### Screening of crystals of space group Pmm2 for a target mean nearest-neighbour distance

The task was to find which of 11 crystals of space group Pmm2 has a mean nearest-neighbour distance of 2.2499 Å, within 0.0300 Å. The mean nearest-neighbour distance was calculated for one candidate at a time with PBE in VASP 6.6.1.

The mean atomic mass was known for each candidate in advance:

```
candidate,mean atomic mass (u)
In3Ag3Sn2,113.2
Al3InAsP3,45.5
SrCdPCl,66.6
ScGeBiTe2Se2,105.7
ZnFeNiAg,71.9
AlCuAg2,76.6
ScNbPb2O6,64.8
Zn3Al2Pd3,71.2
Fe3Ni5,57.6
CsAlSO,52.0
In2B2AsN3,46.0
```

Among crystals of space group Pmm2, earlier data showed mean atomic mass and mean nearest-neighbour distance mostly rising together: a higher mean atomic mass usually meant a larger mean nearest-neighbour distance. Candidates were picked accordingly.

Run one was done for In2B2AsN3 and gave 1.8647 Å. Too low. The next candidate, ZnFeNiAg, had a higher mean atomic mass (71.9 u) and gave 2.5833 Å. A straight line through the last two results put the target at a mean atomic mass of about 59.9 u. Of the remaining candidates, Fe3Ni5 came nearest (57.6 u) and gave 2.4874 Å. The value was above the target. CsAlSO followed, with a lower mean atomic mass of 52.0 u, and yielded 2.2442 Å. This crystal matched the requirement, and the search ended after four runs.